For ZrAl3 (I4/mmm), we seek the pressure at which the volume per atom comes to 15.7 Å³ within 0.1 Å³, using LDA calculations in SIESTA 5.4.2. Calculations are available only at 0, 2.5, 5 and 7.5 GPa, so the answer must be chosen from these settings.

The search begins at 0 GPa with a value of 16.7 Å³. The value so far is too high. Since pressure lowers the volume per atom, the next run uses 5 GPa, which gives 16.0 Å³.

The last two points, joined by a straight line, meet the target at roughly 7.1 GPa. The closest available setting is 7.5 GPa, with a result of 15.7 Å³. The result is within the tolerance, which ends the search after three runs.